Goal: a maximum zone-centre phonon frequency without LO shift of 157.48 cm⁻¹, to within 20.00 cm⁻¹. The candidates are 9 crystals of space group I4/mmm. PBEsol calculations in VASP 6.6.1 are run for one at a time.

The volume per atom of every candidate is known from earlier calculations. Here they are.

```
candidate    volume per atom (Å³)
Al4Cu                       14.95
Al3Cu                       14.80
Ag2SnBr4Cl2                 25.82
K2ZnH4                      13.99
Pb4Bi2O                     28.51
BaAu2S2                     21.34
Ba2GeO4                     14.60
TiTa2N3                     10.15
SrPd2As2                    19.44
```

Earlier results for crystals of space group I4/mmm show a trend. Those with a larger volume per atom mostly have a lower maximum zone-centre phonon frequency without LO shift. This guides the choice. The first candidate is BaAu2S2. Its maximum zone-centre phonon frequency without LO shift comes out at 237.42 cm⁻¹. Above target, so the search turns to a larger volume per atom. Ag2SnBr4Cl2 has 25.82 Å³ and gives 336.74 cm⁻¹. Ag2SnBr4Cl2 did not follow the trend. Its result lies further from the target. Clearly volume per atom is only part of the picture. The search goes on. To bring the value down, a candidate with a larger volume per atom is needed. Pb4Bi2O, whose volume per atom is 28.51 Å³, gives 146.02 cm⁻¹. It meets the tolerance. This crystal is the answer, found after three runs.